### Progress on a search of point defects in crystals that contain tungsten by change in volume per atom

We are looking for a crystal among 8 point defects in crystals that contain tungsten whose change in volume per atom is 0.496 %, to within 0.070 %. Each candidate is calculated with PBE+D3(BJ) in VASP, one after the other.

For each candidate, the distance to the site's neighbours is known from previous calculations, as listed below.

```
candidate   crystal structure                      defect  mean distance to neighbours (Å)
W4SeS7                     Cm                     7.14% P                           2.4207
WMoSe4                   Pmma   P-doped, cell of 24 atoms                           2.4059
NbW3S8                   Imm2                    6.25% Cl                           2.4799
NbWS4                   P-6m2  Mo-doped, cell of 24 atoms                           2.4204
WMo3Te4S4                  Pm                       25% P                           2.4136
Nb2W2Se7S                  Pm  Br-doped, cell of 24 atoms                           2.6599
W2Mo2Se3S5               P3m1  Br-doped, cell of 36 atoms                           2.6227
W4Se7S                   P3m1  Ta-doped, cell of 36 atoms                           2.5118
```

We let earlier results guide the search. For point defects in crystals that contain tungsten, those with a larger distance to the site's neighbours have mostly shown a larger change in volume per atom.

For the first candidate, Mo-doped NbWS4, the result is -0.065 %.

The target lies higher, so we went to a crystal with a larger distance to the site's neighbours: Ta-doped W4Se7S, at 2.5118 Å, which gives 0.255 %.

This falls short of the target. A candidate with a larger distance to the site's neighbours is needed, and Br-doped W2Mo2Se3S5, with a distance to the site's neighbours of 2.6227 Å, gives -0.025 %.

This is a step away from the target. Br-doped W2Mo2Se3S5 does not follow the rule of thumb, so the distance to the site's neighbours cannot be the whole story. Since the value is too low, we picked Br-doped Nb2W2Se7S, which has a larger distance to the site's neighbours of 2.6599 Å. The result is 0.474 %.

This crystal is the one we were looking for, so the search stops here.